To find which of 8 crystals of space group I-42m comes within 0.1 km/s of a transverse speed of sound of 4.8 km/s, I ran PET-OMat-S in UPET for one candidate at a time. Each candidate's mean atomic mass is known beforehand and listed here.

```
candidate   mean atomic mass (u)
GaAgHg2Se4                111.83
MgGa2Se4                   68.52
BeAl2SiN4                  18.39
VAu4O4                    100.31
Mg2AlCuSe4                 56.88
Ag2HgSiTe4                119.35
BeAl2SiP4                  26.87
BeAl2SiAs4                 48.84
```

In earlier results for crystals of space group I-42m, the transverse speed of sound was mostly lower where the mean atomic mass was higher. I took this as the guide for the search. For GaAgHg2Se4, the first candidate, the result is 1.5 km/s. Since the value is too low, the next choice is BeAl2SiAs4, whose mean atomic mass is lower at 48.84 u. The result is 3.5 km/s. The result is below the target, so I took BeAl2SiP4, with a lower mean atomic mass of 26.87 u. It gives 4.9 km/s. This is the crystal I was looking for, so the search ends here.